At what share of S replaced by Se does the transverse speed of sound of SiS2 (I-42d) come to 1.97 km/s, within 0.05 km/s? Calculations with PBE in VASP answer this. The available settings are limited to 0, 25, 50, 75 and 100 %.

The first run, at 75 %, gives 2.12 km/s.

Too high so far. To see which way the value moves, we make a second run at 25 %, which gives 2.58 km/s.

A linear estimate from the last two runs points to about 91 %. The nearest setting we can use is 100 %, and it gives 1.95 km/s.

The result falls within the tolerance, so the search is finished after three runs.